Calculations with PBE in GPAW were used to find the share of Ni replaced by Pt at which Al5CoNi3Ru (Amm2) has a formation energy of -0.6453 eV/atom, within 0.0090 eV/atom. The accessible settings are restricted to 0, 33.3, 66.7 and 100 %.

A first calculation at 66.7 % yielded -0.7695 eV/atom. Since one run alone gives no direction and the value was too low, a second run followed at 0 %. It yielded -0.6444 eV/atom. This lies within the tolerance of the target value. No further runs are needed.